In this exercise we search among 10 films with (10-11) faces for one whose surface energy is 1.8 J/m² within 0.1 J/m². Each candidate is calculated in turn with PET-OMat-S in UPET.

Earlier calculations give the mean nearest-neighbour distance of each candidate, as listed in the table below.

<table>
<tr><th>candidate</th><th>crystal structure</th><th>film</th><th>mean nearest-neighbour distance (Å)</th></tr>
<tr><td>ThAg2(10-11)</td><td>P6/mmm</td><td>10.3 Å</td><td>2.9329</td></tr>
<tr><td>Ni2Cu3(10-11)</td><td>R-3m</td><td>8.6 Å</td><td>2.4537</td></tr>
<tr><td>MgZn2N2(10-11)</td><td>P-3m1</td><td>10.2 Å</td><td>2.0696</td></tr>
<tr><td>SiC2(10-11)</td><td>P-3m1</td><td>11.9 Å</td><td>1.6242</td></tr>
<tr><td>Fe3Re(10-11)</td><td>P6_3/mmc</td><td>8.8 Å</td><td>2.4297</td></tr>
<tr><td>HfB2(10-11)</td><td>P6/mmm</td><td>10.6 Å</td><td>2.0069</td></tr>
<tr><td>PdRh(10-11)</td><td>R-3m</td><td>7.0 Å</td><td>2.6558</td></tr>
<tr><td>GeBi2Te2Se2(10-11)</td><td>R-3m</td><td>10.7 Å</td><td>2.7881</td></tr>
<tr><td>K3P(10-11)</td><td>P6_3/mmc</td><td>8.9 Å</td><td>3.3253</td></tr>
<tr><td>Al3Ni2(10-11)</td><td>R-3m</td><td>4.7 Å</td><td>2.3574</td></tr>
</table>

Earlier results for films with (10-11) faces show that mean nearest-neighbour distance and surface energy mostly move in opposite directions, so that a larger mean nearest-neighbour distance tends to go with a smaller value of surface energy. We use this to guide the choice among the candidates.

For ThAg2(10-11), our first candidate, the result is 0.9 J/m². We are below the target and therefore move to a smaller mean nearest-neighbour distance. For Ni2Cu3(10-11), at 2.4537 Å, we find 2.0 J/m². This is too high, so we turn to a crystal with a larger mean nearest-neighbour distance: PdRh(10-11), whose mean nearest-neighbour distance is 2.6558 Å. It gives 1.8 J/m². PdRh(10-11) meets the target with 1.8 J/m², after three runs.